The aim of this search is to find the share of Se replaced by Te at which the Young's modulus of ZnBe3Se3S (R3m) reaches 93.10 GPa, within 1.00 GPa. Each setting is checked by a calculation with PBE in the unnamed code. Calculations are limited to a fixed set of settings, namely 0, 33.3, 66.7 and 100 %.

The search begins at 33.3 %, where the calculation gives 105.42 GPa. This is too high, and a single run does not show which way the setting should move, so a second run follows at 66.7 %. It gives 98.38 GPa. From the last two points, a linear estimate places the target at roughly 92 %. The run at 100 %, the closest setting on offer, returns 92.72 GPa. This result lies within the tolerance around the target of 93.10 GPa, so the search stops here after three runs.

Taken together, the runs described in this section are summarised below in the order in which they were made.

| share replaced (%) | Young's modulus (GPa) |
|---|---|
| 33.3 | 105.42 |
| 66.7 | 98.38 |
| 100 | 92.72 |